Search among 10 crystals that contain sulfur for a band gap of 2.810 eV, tolerance 0.100 eV. Method: rVV10 in Quantum ESPRESSO, one candidate per run. The input structures had already been relaxed using PBEsol. The table lists the known mean atomic mass of each candidate.

```
candidate          mean atomic mass (u)
SnPb4TeS4 (R3m)                     120
LiCdPS4 (I-4)                        40
Sb4SeS (Pc)                         100
Hg4SnTeS4 (R3m)                     118
MgS (rock salt)                      28
ZnHgSeS (P3m1)                       94
Sb2TeSeS (P2_1/m)                    96
Cd2SeS (P3m1)                        84
LiZnPS4 (I-4)                        33
Cd3HgTe3S (P3m1)                    119
```

Guide for the choice: among crystals that contain sulfur, a higher mean atomic mass has mostly come with a smaller band gap in earlier results.

Start: Sb2TeSeS, with a band gap of 0.000 eV. Too low. Next is a crystal with a lower mean atomic mass: MgS, at 28 u. It gives 2.777 eV. That matches the target of 2.810 eV. This is the crystal sought.